The question is at which share of Mg replaced by Zn the static permittivity of MgF2 (P4_2/mnm) reaches 6.32, within 0.10. Calculations with r2SCAN in the unnamed plane-wave code answer it. No settings other than 0, 25, 50, 75 and 100 % were accessible to the calculations.

Starting at 0 %, the result is 5.11. The value from the first run, made at an extreme setting, lies below the target. With the search thus confined to one side, 25 % follows and gives 5.66. Drawn through the last two runs, a straight line meets the target at about 55 %. The next run is at 50 %, the nearest setting, and gives 6.29. This is close enough to the target, and three runs suffice.

The table below summarizes every run, arranged in the sequence in which it was performed.

```
share replaced (%)  static relative permittivity
0                                           5.11
25                                          5.66
50                                          6.29
```